Locating a target effective hole mass within a set of crystals that contain tellurium

The aim was to identify, among 11 crystals that contain tellurium, a crystal whose effective hole mass is 1.05 mₑ to within 0.05 mₑ, with each candidate calculated in turn by rev-vdW-DF2 in VASP.

Earlier calculations provide the minimum direct gap for every candidate, as summarized below.

```
candidate            minimum direct gap (eV)
Ge2BiAsTe5 (P3m1)                        0.4
Sn3Bi6Te11Se (Cm)                        0.4
Lu2Ge2Te5 (P-3m1)                        0.9
Sc3SbTe4Se2 (Pm)                         0.5
Mo4TeSe4S3 (Pm)                          1.1
ScSnBiTe4 (R3m)                          0.7
W2TeSe3 (Pmn2_1)                         1.0
Ge8Te4Se3S (Pm)                          0.4
W2Mo2Te7S (Cm)                           0.8
Mg2Ga2Te2S3 (P-3m1)                      1.8
WMoTeSe3 (C2/m)                          1.0
```

Among crystals that contain tellurium, a larger minimum direct gap has mostly gone with a larger effective hole mass in earlier results, and the choice of candidates is guided by this.

Calculated first, ScSnBiTe4 has an effective hole mass of 0.28 mₑ. With the result below the target, we turned to Mo4TeSe4S3, whose minimum direct gap of 1.1 eV is larger, and found 1.11 mₑ. As the result is too high, W2TeSe3 was taken next because of its smaller minimum direct gap, 1.0 eV, and it gives 1.02 mₑ. Since this lies within the tolerance, this crystal is the one that was looked for, and three runs were needed in all.